Selection of a crystal with a given density from crystals of four elements

Among 12 crystals of four elements, a crystal with a density of 7.96 g/cm³ (tolerance 0.10 g/cm³) is sought. Candidates are calculated one after the other with revTPSS using VASP. The following table gives the mean atomic mass, already known, for every candidate.

```json
[
  {"candidate": "LiAgB2O4 (I-4)", "mean atomic mass (u)": 25.1},
  {"candidate": "Li2TiTeO6 (R3)", "mean atomic mass (u)": 28.5},
  {"candidate": "Al2TlAsC (P4mm)", "mean atomic mass (u)": 69.1},
  {"candidate": "YSc4In3N8 (Pm)", "mean atomic mass (u)": 45.3},
  {"candidate": "ZnHgTeSe (Pmm2)", "mean atomic mass (u)": 118.1},
  {"candidate": "NaLiSO (P3m1)", "mean atomic mass (u)": 19.5},
  {"candidate": "ZnCdSnO3 (Pmm2)", "mean atomic mass (u)": 57.4},
  {"candidate": "Sc3GaIn4N8 (P3m1)", "mean atomic mass (u)": 48.5},
  {"candidate": "Al4CoNiRu2 (R-3m)", "mean atomic mass (u)": 53.5},
  {"candidate": "TaCd2SbAs4 (Pmm2)", "mean atomic mass (u)": 103.4},
  {"candidate": "Pb4TeSeS2 (C2/m)", "mean atomic mass (u)": 137.4},
  {"candidate": "MgGaInSe4 (R3m)", "mean atomic mass (u)": 75.0}
]
```

The choice is guided by earlier results for crystals of four elements, in which the density is mostly higher where the mean atomic mass is higher.

The search is begun with Li2TiTeO6, for which 4.75 g/cm³ is obtained. As the value lies below the target, TaCd2SbAs4 is selected, having a higher mean atomic mass of 103.4 u. It gives 6.09 g/cm³. The value falls short of the target. Next, Pb4TeSeS2 is chosen for its higher mean atomic mass (137.4 u), and 7.94 g/cm³ is obtained. This is the crystal that was sought, and the search ends after three runs.